Here's a search through 8 films with (001) faces that contain oxygen for an ionisation energy of 7.230 eV (tolerance 0.080 eV). Each ionisation energy is a TPSS calculation in VASP, done one candidate at a time. For the geometries, I used structures that had already been relaxed with r2SCAN, a different method.

From earlier calculations we already know the band gap of every candidate:

| candidate | crystal structure | film | band gap (eV) |
|---|---|---|---|
| SrZrO3(001) | Pnma | 8.6 Å | 3.7 |
| BeO(001) | P4_2/mnm | 10.8 Å | 5.7 |
| CsReO4(001) | I4_1/amd | 7.3 Å | 4.5 |
| TaNO(001) | P2_1/c | 7.7 Å | 2.0 |
| SiO2(001) | P4_12_12 | 5.3 Å | 3.7 |
| HfO2(001) | rutile | 8.0 Å | 3.5 |
| NaSbO2(001) | C2/c | 10.9 Å | 1.8 |
| HfSnO4(001) | P2_1/m | 13.6 Å | 2.4 |

Looking at earlier results for films with (001) faces that contain oxygen, those with a larger band gap tend to have a higher ionisation energy. I used that to pick candidates.

1. TaNO(001) comes first, at 6.829 eV.
2. Too low means going to a larger band gap. For HfSnO4(001) (band gap 2.4 eV) the result is 6.618 eV.
3. HfSnO4(001) went in the opposite direction to what the band gap suggested, so the band gap is only a rough guide. Since the result is below the target, I picked a crystal with a larger band gap, HfO2(001) with 3.5 eV, and got 5.154 eV.
4. HfO2(001) went in the opposite direction to what the band gap suggested, so the band gap is only a rough guide. Since the result is below the target, I picked a crystal with a larger band gap, CsReO4(001) with 4.5 eV, and got 7.273 eV.

It's within the tolerance, so this is the one. Total: four runs.